The defect formation energy of mercury vacancies and the choice of a candidate

Calculations with PET-OMat-S+D3(BJ) in UPET are made for one candidate after another, to find which of 11 mercury vacancies has a defect formation energy of 1.480 eV within 0.040 eV.

Values of outward shift of the neighbours from prior calculations are available for all candidates:

\begin{tabular}{lrrr}
\hline
candidate & crystal structure & defect & mean outward shift of neighbours (Å) \\
\hline
CdHg3Te4 & P-43m & Hg vacancy, cell of 31 atoms & -0.40 \\
Cd3HgTe4 & Pm & Hg vacancy, cell of 31 atoms & -0.38 \\
Zn3Hg3TeSe5 & P3m1 & Hg vacancy (next to 1 Se and 3 Te), cell of 35 atoms & -0.46 \\
CdHg2S3 & P3m1 & Hg vacancy (site 1 of 2), cell of 23 atoms & -0.19 \\
CuAgHgSnTe4 & I-4 & Hg vacancy, cell of 31 atoms & -0.33 \\
TiHg4GeSe8 & C2 & Hg vacancy (site 2 of 3), cell of 27 atoms & -0.35 \\
ZnCdHgSe3 & Imm2 & Hg vacancy, cell of 29 atoms & -0.36 \\
CdHgTeS & P3m1 & Hg vacancy, cell of 35 atoms & -0.15 \\
LiHgP & R3m & Hg vacancy, +3\% biaxial strain in the (111) plane, cell of 23 atoms & 0.00 \\
MgZnHg3Te5 & Imm2 & Hg vacancy (site 1 of 3), cell of 29 atoms & -0.36 \\
AgHgAsS3 & Cc & Hg vacancy, cell of 35 atoms & -0.11 \\
\hline
\end{tabular}

The choice is guided by earlier results for mercury vacancies: in these, a larger outward shift of the neighbours mostly accompanies a higher defect formation energy.

The search begins with the Hg vacancy in Zn3Hg3TeSe5. Its defect formation energy is calculated as −0.003 eV. This is too low, so a crystal with a larger outward shift of the neighbours is taken next: the Hg vacancy in AgHgAsS3, whose outward shift of the neighbours is −0.11 Å. It gives 1.500 eV. This matches the target of 1.480 eV within the tolerance, so the search is complete.